Using GPAW with PBE0@PBE, we determine the pressure at which the band gap of NaLaHf2O6 (P4/mmm) comes to 6.066 eV, allowing a tolerance of 0.005 eV. The geometries were taken from a preceding relaxation with PBE. Runs are limited to 0, 3, 6 and 9 GPa, and no intermediate settings are available.

The first run, at 0 GPa, gives 6.028 eV.

A value that is too low at the outermost setting leaves only one direction for the search. The next run therefore used 6 GPa, and the value obtained was 6.105 eV.

From the last two runs, a linear estimate puts the target at roughly 3.0 GPa. The run at 3 GPa, the nearest available setting, gives 6.067 eV.

This lies within the tolerance, and the search is complete after three runs in total.